**Selection of crystals of three elements by volume per atom**

Calculations with PBE in GPAW 26.7.0 are made, one candidate after another, to find which of 13 crystals of three elements reaches a volume per atom of 17.6 Å³ within 0.6 Å³. Known in advance for all candidates is the mean atomic mass, as listed here:

```
candidate     structure  mean atomic mass (u)
Zn4TeSe3             Cm                    78
ZnCo3N            Pm-3m                    51
CoNiSi4          P4/nmm                    38
AlB3N4             Amm2                    14
AlCuAg     half-Heusler                    66
ZrVSi2           Pmc2_1                    50
LiBiS2             R-3m                    70
GeSiO3             Amm2                    30
Sn3TeSe2         I4/mmm                   107
Ag6GeSn            Pmm2                   105
NiPd2Si6          P-3m1                    49
Si12Sn3C           P3m1                    44
LuMn6Sn6         P6/mmm                    94
```

The choice follows a trend seen in earlier results for crystals of three elements, in which a higher mean atomic mass mostly goes with a larger volume per atom.

The first candidate is NiPd2Si6, for which the volume per atom comes out as 15.5 Å³.

A higher mean atomic mass is called for, as the last value was too low. For AlCuAg, with a mean atomic mass of 66 u, the calculation gives 17.4 Å³.

Since this result is within the tolerance, the crystal in question is the one looked for.